## Tuning the band gap of CdSe (zinc blende) by thickness of a film with (110) faces

We run VASP with PBE+D3(BJ) at several values of the thickness of a film with (110) faces until the band gap of CdSe (zinc blende) lies within 0.02 eV of 1.28 eV. We take the crystal structures as relaxed with PBEsol and do not relax them again. The setup permits runs at 6.5, 8.6, 10.8 and 12.9 Å. No intermediate or further settings enter the calculation.

At 6.5 Å, the first calculation yields 1.52 eV.

The first run uses the outermost setting and returns a value that is too high, so every remaining candidate lies on one side of it. The next run uses 8.6 Å and gives 1.42 eV.

The last step goes the right way but not far enough, so we continue to 10.8 Å. It gives 1.29 eV.

With this result inside the tolerance around the target of 1.28 eV, the search concludes after three runs.